What uniaxial strain along z gives TiC (rock salt) a pressure of 3.4 GPa, within 0.3 GPa? r2SCAN calculations in the unnamed code provide the answer. The choice is limited to -3, -2.5, -2, -1.5, -1 and -0.5 %, since runs are possible only there.

The first run, at -2.5 %, gives 7.3 GPa. -1.5 % comes next and gives 4.2 GPa. It was chosen because the value so far is too high and stretching a crystal lowers the pressure in it. The step was in the right direction but too short. Going on to -1 % gives 2.7 GPa. Between -1.5 % and -1 % no further setting exists, although the target of 3.4 GPa falls between their results. Neither is close enough. -1 % comes closest, at 2.7 GPa, and a straight line through both results reaches the target at roughly -1.23 %.

The following table gives every run in the sequence in which it was carried out.

<table>
<tr><th>strain (%)</th><th>pressure (GPa)</th></tr>
<tr><td>-2.5</td><td>7.3</td></tr>
<tr><td>-1.5</td><td>4.2</td></tr>
<tr><td>-1</td><td>2.7</td></tr>
</table>